### Search over biaxial strain in the (001) plane for a target mean nearest-neighbour distance of ZrTiSi4 (Amm2)

It is to be determined at which biaxial strain in the (001) plane the mean nearest-neighbour distance of ZrTiSi4 (Amm2) is 2.5489 Å, with a tolerance of 0.0040 Å. PBEsol calculations in the unnamed code are used for this. The choice of setting is confined to -1.2, 0, +1.2 and +2.4 %, as runs cannot be performed anywhere else.

A first run was made at 0 %, giving 2.5268 Å. With the value so far being too low, the search is moved towards +2.4 %, because stretching a crystal usually moves its atoms apart. This run gives 2.5745 Å. Drawing a straight line through the last two results gives about +1.1 % for the target. At +1.2 %, the nearest setting available, 2.5506 Å was found. The result lies within the tolerance of the target, and no further runs are made. In total, three runs were required.